A band gap of 0.93 eV, to within 0.10 eV, is wanted from among 12 crystals that contain lead. The band gap is worked out in VASP 6.6.1 with HSE06, one crystal at a time. Earlier calculations give the mean nearest-neighbour distance of each candidate, as listed below.

```
candidate           mean nearest-neighbour distance (Å)
TlPbBr3 (Pnma)                                     3.11
Zn3PbTe4 (P-43m)                                   2.75
SnPbO3 (I4/mcm)                                    2.17
PbTe (zinc blende)                                 3.16
ZrSnPb2O6 (P4/mmm)                                 2.21
Au2SiPbS4 (I222)                                   2.29
Ti2SnPbO6 (I4mm)                                   1.95
BaSnPbO4 (Cmc2_1)                                  2.16
HgPbS2 (P-4m2)                                     2.66
HgPbTe2 (P-4m2)                                    2.94
HgPbSeS (P3m1)                                     2.69
SrYPb6 (Fm-3m)                                     3.48
```

For crystals that contain lead, earlier results link a larger mean nearest-neighbour distance with a smaller band gap in most cases. That trend steers the choice of candidate.

1. TlPbBr3 is calculated first and gives 3.41 eV.
2. Since the value is too high, SrYPb6 is chosen for its larger mean nearest-neighbour distance of 3.48 Å. Its result is 0.00 eV.
3. Since the value is too low, PbTe is chosen for its smaller mean nearest-neighbour distance of 3.16 Å. Its result is 0.98 eV.

That result meets the target of 0.93 eV, and the search stops after three runs.